How the lattice parameter a of B13N2 (R-3m) depends on pressure

I ran PBEsol in VASP to find the pressure at which B13N2 (R-3m) reaches a lattice parameter a of 5.410 Å. The tolerance was 0.005 Å. I can only run it at 0, 4, 8 and 16 GPa.

Starting at 0 GPa, I got 5.465 Å. Right now the value is too high. Since pressure usually shortens the lattice parameters, I moved to 4 GPa. The value there is 5.438 Å.

A linear estimate through the last two runs points to about 8.1 GPa. 8 GPa is the nearest setting available, and it gives 5.412 Å. That is within the tolerance, so the search stops here.

I have put every run in the table below, in order.

```
pressure (GPa)  a (Å)
0               5.465
4               5.438
8               5.412
```